The runs below search 11 crystals of three elements for one with a bulk modulus of 132.8 GPa, within 5.0 GPa. Candidates are taken in turn, and each is calculated with SevenNet-0+D3(BJ) in SevenNet.

Values of the mean nearest-neighbour distance for all candidates, taken from earlier calculations, appear in the following table.

| candidate | structure | mean nearest-neighbour distance (Å) |
|---|---|---|
| Ca2NF | P-3m1 | 2.437 |
| GaCuS2 | Ama2 | 2.252 |
| Li3PSe4 | I-42m | 2.335 |
| Rb2K3Cl5 | C2/m | 3.272 |
| Ga2In3Sb5 | C2 | 2.716 |
| ZnCd2O3 | Cmc2_1 | 2.061 |
| Cs3RbH4 | Pm-3m | 3.115 |
| Sc3Al2N5 | C2/m | 2.107 |
| LiBS2 | I-42d | 2.054 |
| InAsO4 | P3_121 | 1.778 |
| Hf3Se2S4 | P-3m1 | 2.565 |

The choice of candidates followed a trend seen in earlier results for crystals of three elements, where a larger mean nearest-neighbour distance mostly comes with a lower bulk modulus.

The first candidate is Sc3Al2N5, which gives 271.2 GPa. Since the value lies above the target, the search moves to a larger mean nearest-neighbour distance and takes Cs3RbH4 (3.115 Å), which yields 15.6 GPa. The last two results, joined by a straight line, point to a mean nearest-neighbour distance of about 2.653 Å. Since Ga2In3Sb5 comes nearest among those left, with 2.716 Å, it is calculated next and gives 41.9 GPa. The value falls short, so GaCuS2 is calculated next, as its mean nearest-neighbour distance of 2.252 Å is smaller. This gives 73.1 GPa. The search therefore closed without finding a suitable crystal. Both the rule that guided it and the values obtained so far suggest a mean nearest-neighbour distance between 2.107 Å and 2.252 Å, yet none of the candidates still untried lies within those bounds. The value for GaCuS2, 73.1 GPa, was the closest one reached.